### Finding a target Debye temperature among crystals of two elements

We search 12 crystals of two elements for a Debye temperature of 420 K, within 10 K, running PET-MAD-S 1.6 in UPET on a single candidate at each step.

For each candidate, earlier calculations supply the mean nearest-neighbour distance, shown in the table that follows.

```
candidate,structure,mean nearest-neighbour distance (Å)
Ta2I,C2/m,2.749
Zn2Au3,R-3m,2.722
LaO,rock salt,2.575
AlP,wurtzite,2.371
AlAg,P-6m2,2.795
RuSi,P2_13,2.377
TiSi,Cmmm,2.612
AuP2,P2_1/c,2.259
Nb3N2,R-3m,2.191
SnS,rock salt,2.914
ThPd,Pnma,2.985
SrPt2,cubic Laves,2.925
```

Among crystals of two elements, a larger mean nearest-neighbour distance mostly goes with a lower Debye temperature, according to earlier results. The search uses this to choose among the candidates.

1. A calculation on ThPd opens the search and returns 147 K.
2. Since the value is too low, the next choice is RuSi, with a smaller mean nearest-neighbour distance of 2.377 Å. The calculation returns 413 K.

The search therefore ends with this crystal as the one sought.